Determination of the strain along [100] under uniaxial stress giving a set band gap for Ta3NbO10 (P1)

Target: a band gap of 2.675 eV within 0.006 eV for Ta3NbO10 (P1). Variable: strain along [100] under uniaxial stress. Calculations: LDA, GPAW 26.7.0. The geometries used here come from a relaxation with r2SCAN. Given: calculations can be carried out at -3, -1.5, 0, +1.5 and +3 % and at no intermediate or further setting.

The first run is at 0 % and gives 2.724 eV. The result exceeds the target. To find the direction, a second run is made at +1.5 %, giving 2.749 eV. The last two runs, joined by a straight line, put the target near -2.9 %. Run at -3 %, the closest available: 2.625 eV. The linear estimate is about -1.2 %, and the nearest setting available is -1.5 %. It gives 2.675 eV. The result lies within the tolerance around the target 2.675 eV. The search stops after four runs.